The question here concerns MgTe (wurtzite): what thickness of a film with (10-10) faces brings its minimum direct gap to 2.991 eV, give or take 0.020 eV? Calculations with PBE+D3(BJ), carried out in SIESTA 5.4.2, provide the answer. The settings available for the runs are limited to 4, 7.9, 11.9 and 15.8 Å.

We begin at 15.8 Å, where the calculation yields 2.551 eV. With the first setting at the end of the range giving a value that is too low, there is only one direction left in which to look. The search therefore continues with 11.9 Å, which yields 2.586 eV.

That step was in the right direction but too small, and a run further along at 4 Å yields 3.002 eV. That is within the tolerance around the target of 2.991 eV, which brings the search to an end.